Finding the strain along [0001] under uniaxial stress that gives Hf3Zn2Au (P-3m1) the wanted volume per atom

At what strain along [0001] under uniaxial stress does the volume per atom of Hf3Zn2Au (P-3m1) come to 18.31 Å³ (within 0.01 Å³)? To find out, we ran PET-MAD-S 1.6 calculations in UPET 0.3.1. Only a fixed set of settings is available for runs, namely 0, +1, +2 and +3 %.

At 0 %, the first calculation gives 18.26 Å³.

Given that stretching a crystal usually gives it more volume, and with the last value too low, the search moves on to +2 %. That run gives 18.35 Å³.

Drawing a straight line through the last two results puts the target near +1.1 %. We run the closest setting, +1 %, and get 18.30 Å³.

This falls inside the tolerance, so the search is finished.